This search seeks the strain along [010] under uniaxial stress at which the mean nearest-neighbour distance of TaNbP2 (Imm2) equals 2.530 Å within 0.001 Å, computed with WC in SIESTA. Calculations are available only at 0, +1.5, +3 and +4.5 %.

We begin at 0 % and obtain 2.520 Å. The current value is too low, and stretching a crystal usually moves its atoms apart. The search therefore moves to +1.5 %, with 2.523 Å. Linear estimation puts the target at about +5.0 %. The nearest setting available is +4.5 %, giving 2.529 Å. This meets the target of 2.530 Å within tolerance, ending the search after three runs.